I searched for the biaxial strain in the (10-10) plane at which the maximum zone-centre phonon frequency without LO shift of Ge (P6_3/mmc) comes to 344.5 cm⁻¹, with a tolerance of 2.0 cm⁻¹, running Tersoff in LAMMPS. Keep in mind that I can only compute at -3, -1.5, 0, +1.5 and +3 %.

My first run was at +1.5 %, which gives 326.1 cm⁻¹. That falls short of the target. With only one run the direction is unknown, so I checked +3 %, which gives 321.3 cm⁻¹. Fitting a straight line to the last two points puts the target near -4.2 %, so I ran the closest available setting, -3 %, and got 355.8 cm⁻¹. The straight line through the last two results hits the target around -1.0 %. The closest setting is -1.5 %, and that gives 343.3 cm⁻¹. That meets the target within the tolerance, after four runs.